This section searches 14 crystals that contain zirconium for a density of 5.0 g/cm³, with a tolerance of 0.1 g/cm³. The density is calculated for each candidate in turn, with PBEsol in VASP 6.6.1. Below, each candidate is listed with its mean atomic mass, which is known beforehand.

```
candidate    structure  mean atomic mass (u)
ZrHf2TiO8         Cmmm                  52.0
ZrTiMo2N4         P3m1                  48.4
ZrVCl6           Fm-3m                  44.4
ZrTiSnPb3O9         Cm                  68.2
NaZr2BiO6         Pmm2                  51.0
Sr2ZrTiO6         I4/m                  41.0
Zr2TiTaSi4        Pmmm                  65.5
Zr2HfTiO8         R-3m                  44.7
Zr3Ge3N8            R3                  43.1
BaSrZrSnO6      P4/mmm                  53.1
Zr2TiTaSi8        Amm2                  53.0
ZrNbO4          P2_1/m                  41.4
La4ZrSi2O12        R-3                  47.1
KYZr2O6         P4/mmm                  40.6
```

Among crystals that contain zirconium, a higher mean atomic mass has mostly gone with a higher density in earlier results, and the search uses this as a guide.

Starting with Zr2TiTaSi8, the density comes out at 5.8 g/cm³.

That is too high, so a crystal with a lower mean atomic mass comes next: La4ZrSi2O12, whose mean atomic mass is 47.1 u. It gives 6.7 g/cm³.

The result for La4ZrSi2O12 does not follow the rule of thumb and lies further from the target. Other factors besides the mean atomic mass play a part, and the search goes on. Since the value is too high, the search turns to a lower mean atomic mass, choosing KYZr2O6 (40.6 u). It gives 5.0 g/cm³.

This crystal is the one that was looked for, so the search ends after three runs.